We have 11 films that contain phosphorus and want one with an ionisation energy of 5.65 eV, give or take 0.05 eV. Each candidate gets its own PBE calculation in the unnamed code.

Each candidate's band gap comes from earlier calculations and appears in the table below.

\begin{tabular}{lrrr}
\hline
candidate & crystal structure & film & band gap (eV) \\
\hline
MgSiP2(110) & I-42d & 16.2 Å & 1.17 \\
AlGa4P5(100) & Imm2 & 3.9 Å & 2.01 \\
GaInSbP(11-20) & R3m & 8.6 Å & 0.86 \\
GaAlP2(11-20) & P3m1 & 9.7 Å & 1.65 \\
Ga3As2P(100) & I-4m2 & 8.0 Å & 1.11 \\
Al2SbP(110) & – & 8 Å, Sb at the surface & 0.17 \\
MgGeP2(010) & Pna2\_1 & 8.2 Å & 1.40 \\
AlP(110) & zinc blende & 11.6 Å & 1.28 \\
Al2Ga2AsP3(010) & Cm & 9.8 Å & 0.99 \\
BaCdPF(100) & P4/nmm & 10.9 Å & 1.03 \\
Al5As2P3(11-20) & R3m & 5.9 Å & 0.37 \\
\hline
\end{tabular}

Among films that contain phosphorus, a larger band gap mostly goes with a higher ionisation energy, according to earlier results. The search uses this to pick its next candidate.

We begin with Al2Ga2AsP3(010), which gives 5.42 eV.

The result falls short. The next candidate, MgSiP2(110), has a larger band gap of 1.17 eV and yields 5.44 eV.

Too low. We turn to MgGeP2(010), whose band gap is larger at 1.40 eV, and obtain 5.51 eV.

The last two results, joined by a straight line, suggest a band gap of about 1.86 eV. Among those left, AlGa4P5(100) (2.01 eV) fits best. Its result is 5.70 eV.

With that, the search finds its crystal and ends.